For Y3AlO6 (R3), we searched for the pressure that brings the volume per atom to 12.10 Å³, allowing a deviation of 0.04 Å³, using r2SCAN as implemented in VASP 6.6.1. Runs are available at 0, 3, 6, 9 and 12 GPa and at no other settings.

Beginning at 0 GPa, we find 12.59 Å³.
The value so far is too high. Since pressure lowers the volume per atom, the next run moved to 3 GPa, which gave 12.35 Å³.
The linear estimate based on the last two runs is about 6.1 GPa. Running at 6 GPa, the nearest setting on offer, gives 12.12 Å³.
This is within the tolerance of the target value, so the search ends here after three runs.

The following table brings together each of these runs in the order they were made.

<table>
<tr><th>pressure (GPa)</th><th>volume per atom (Å³)</th></tr>
<tr><td>0</td><td>12.59</td></tr>
<tr><td>3</td><td>12.35</td></tr>
<tr><td>6</td><td>12.12</td></tr>
</table>